We look for the pressure that brings the mean nearest-neighbour distance of As3Se2S (P-3m1) to 2.655 Å (tolerance 0.007 Å), calculating with PBE+D3(BJ) in VASP 6.6.1. Calculations can be done at 0, 5, 10, 15 and 20 GPa and at no other setting.

The search begins at 0 GPa, with a result of 2.704 Å. The value so far is too high. Since pressure usually brings the atoms closer together, the next setting to try is 5 GPa. It gives 2.657 Å. Close enough to the target of 2.655 Å. The search ends after two runs.